Target heat capacity at 300 K: 24.9 J/(K·mol of atoms), within 0.2 J/(K·mol of atoms). Candidates: 12 crystals of three elements. Calculated one by one, PET-OMAD-S, UPET 0.3.1.

Each candidate already has a calculated volume per atom. The values are below.

```
candidate,structure,volume per atom (Å³)
K4CdP2,R-3m,35.0
KLaO2,R-3m,18.0
SiSn3C4,P-43m,14.3
Li2MgAg3,P-3m1,16.0
RbZnF3,cubic perovskite,13.9
CaCd2As2,P-3m1,23.5
MgNi3C,Pm-3m,10.7
GaInN2,P-4m2,13.3
LuOF,R-3m,12.7
TaNbMo2,Heusler,16.3
ScVO4,Cmcm,12.9
Zr2CN,P4/mmm,12.2
```

Earlier results on crystals of three elements: volume per atom and heat capacity at 300 K mostly rise together. A larger volume per atom usually means a higher heat capacity at 300 K. This guides which candidate to try.

First candidate: GaInN2. Heat capacity at 300 K: 19.0 J/(K·mol of atoms).

This is below the target, so a crystal with a larger volume per atom is next: CaCd2As2, with 23.5 Å³. It gives 24.6 J/(K·mol of atoms).

Too low a result points to a larger volume per atom, and K4CdP2, at 35.0 Å³, is calculated next, yielding 25.0 J/(K·mol of atoms).

So this crystal meets the target of 24.9 J/(K·mol of atoms). Search finished after three runs.